Dependence of the maximum zone-centre phonon frequency without LO shift of SiO2 (P4_12_12) on biaxial strain in the (001) plane

For SiO2 (P4_12_12), the biaxial strain in the (001) plane is varied until the maximum zone-centre phonon frequency without LO shift lies within 1 cm⁻¹ of 1181 cm⁻¹. The maximum zone-centre phonon frequency without LO shift at each setting is calculated with PBEsol in the unnamed code. Runs are available only at -1.5, -0.75, 0, +0.75 and +1.5 %.

The search starts at 0 %, where the value is 1177 cm⁻¹. The result is below the target. To learn the direction, a run at -0.75 % follows, which gives 1174 cm⁻¹.

The last two results, joined by a straight line, point to about +1.00 %. We run the nearest available setting, +0.75 %, and obtain 1180 cm⁻¹. The search is complete after three runs, since this value is within the tolerance.

The table below lists all runs described above in the order in which they were made.

```
strain (%)  max. phonon at Γ, no LO shift (cm⁻¹)
0                                           1177
-0.75                                       1174
0.75                                        1180
```